The search described below seeks the pressure at which AlGa2P3 (Cm) has a minimum direct gap of 1.59 eV, within 0.01 eV, with every run done with PBEsol+D3 in GPAW. Runs are available at 0, 1, 2, 3 and 4 GPa and at no other settings, which means the setting in question can only be one of these.

Starting at 0 GPa, the calculation gives 1.50 eV. The first run sat at one end of the available settings, and its value came out too low. That left settings on one side only, so the search moved to 2 GPa, which gave 1.55 eV. A linear estimate from the last two results places the target near 3.6 GPa. The closest setting available is 4 GPa, where the value is 1.59 eV. That is close enough to 1.59 eV to fall within the tolerance, and no further runs were needed.

The following table gathers these runs, ordered as they were performed.

```
pressure (GPa)  minimum direct gap (eV)
0                                  1.50
2                                  1.55
4                                  1.59
```